Among 9 crystals that contain germanium, one with a shear modulus of 84 GPa is sought. The tolerance is 3 GPa. Calculations run one by one with VASP and PW91. Earlier calculations provide the mean nearest-neighbour distance for all candidates. The table gives them.

\begin{tabular}{lr}
\hline
candidate & mean nearest-neighbour distance (Å) \\
\hline
ZrPtGe (half-Heusler) & 2.69 \\
GeSnO4 (Cmmm) & 1.96 \\
GeS (rock salt) & 2.72 \\
SiGe (NiAs type) & 2.65 \\
GeSe (R3m) & 2.68 \\
HfPtGe (half-Heusler) & 2.68 \\
GeSn4C3 (P-43m) & 2.31 \\
SiGeO4 (Cmmm) & 1.83 \\
SiGe (wurtzite) & 2.43 \\
\hline
\end{tabular}

The choice of candidate follows a rule for crystals that contain germanium. In earlier results, a larger mean nearest-neighbour distance mostly came with a lower shear modulus. Candidate one is SiGe (wurtzite). The calculated value is 53 GPa. The target is higher. Hence GeSn4C3 is tried, whose mean nearest-neighbour distance is smaller at 2.31 Å. Its value is 53 GPa. The result falls short. Next comes GeSnO4, with a smaller mean nearest-neighbour distance of 1.96 Å. The calculation gives 101 GPa. No match was found. For the wanted crystal, the mean nearest-neighbour distance should lie between 1.96 Å and 2.31 Å. This follows from the results so far and from the rule that guided the search. No candidate left untried falls between these values. The result nearest to this range was that of GeSnO4, at 101 GPa.